We look for the biaxial strain in the (10-10) plane at which ZnS (P6_3mc) has a mean nearest-neighbour distance of 2.3045 Å, within 0.0020 Å. The runs use Stillinger-Weber in LAMMPS 22 Jul 2025. Admissible settings: -3.6, -2.4, -1.2 and 0 %. No intermediate values can be computed.

At −1.2 %, the first run yields 2.3273 Å. The value so far is too high. Since stretching a crystal usually moves its atoms apart, the next run uses −2.4 %. It gives 2.3159 Å. A line through the last two points meets the target at about −3.6 %. The run at −3.6 %, the nearest setting, yields 2.3042 Å. The tolerance is met, so no further run is needed.